I want the volume per atom of B6O (R-3m) to come to 7.266 Å³, within 0.020 Å³, and I search for the biaxial strain in the (0001) plane that achieves this with LAK calculations in VASP 6.6.1. I can only run the calculations at -3, -2, -1 and 0 %, so the answer must be picked from these settings.

The first calculation is at 0 %. It gives 7.393 Å³. The value so far is too high. Since stretching a crystal usually gives it more volume, I know which side to search on, and I try −1 % next. It gives 7.259 Å³. This is within the tolerance of the target, so I stop here after two runs.